The goal is the biaxial strain in the (0001) plane at which HgZnTe2 (R3m) has a density of 6.40 g/cm³, to within 0.02 g/cm³. Each run uses PBE in GPAW 26.7.0. Calculations can be done for -2, -1, 0, +1 and +2 % and for no other setting.

Start at 0 %. This gives 6.58 g/cm³. Current value: too high. Because stretching a crystal usually lowers its density, we move to +1 %. Result: 6.50 g/cm³. By a linear estimate, the target lies at about +2.2 %. The closest available setting is +2 %, and it gives 6.41 g/cm³. This meets the target, 6.40 g/cm³, within the tolerance. The search took three runs.